Among 14 films with (010) faces, we look for a density of states near the Fermi level of 0.89 states/eV per atom. A deviation of up to 0.04 states/eV per atom is accepted. Candidates are calculated one by one with PBE, using Quantum ESPRESSO 7.5. Here is the mean nearest-neighbour distance for each candidate, taken from earlier calculations.

| candidate | crystal structure | film | mean nearest-neighbour distance (Å) |
|---|---|---|---|
| MoP2(010) | Cmc2_1 | 16.8 Å | 2.280 |
| Te(010) | Pm-3m | 9.1 Å | 3.137 |
| NbW2Mo(010) | Imm2 | 4.5 Å | 2.644 |
| B3PN2(010) | Cm | 5.3 Å | 1.464 |
| Ti2CrN3(010) | Immm | 6.3 Å | 2.047 |
| SrZrAl2Ge2(010) | Imm2 | 4.2 Å | 2.670 |
| Ba2PdO3(010) | Immm | 6.2 Å | 2.266 |
| HfMo(010) | Cmmm | 9.8 Å | 2.762 |
| Zr3Ti2VC6(010) | C2/m | 4.8 Å | 2.152 |
| HfCo2WSi2(010) | Pmc2_1 | 21.2 Å | 2.396 |
| TaVP2(010) | Imm2 | 9.9 Å | 2.414 |
| Mo2C(010) | Pbcn | 6.1 Å | 2.073 |
| YVSi2(010) | Pmc2_1 | 10.7 Å | 2.534 |
| CaSb2(010) | P2_1/m | 4.3 Å | 2.964 |

Earlier results for films with (010) faces give a useful rule. A larger mean nearest-neighbour distance mostly comes with a higher density of states near the Fermi level. So the mean nearest-neighbour distance guides the choice.

The search begins with B3PN2(010), which gives 0.05 states/eV per atom. Below the target. Next candidate: YVSi2(010), with a larger mean nearest-neighbour distance of 2.534 Å. Result: 0.87 states/eV per atom. So the search ends with this crystal, close enough to 0.89 states/eV per atom.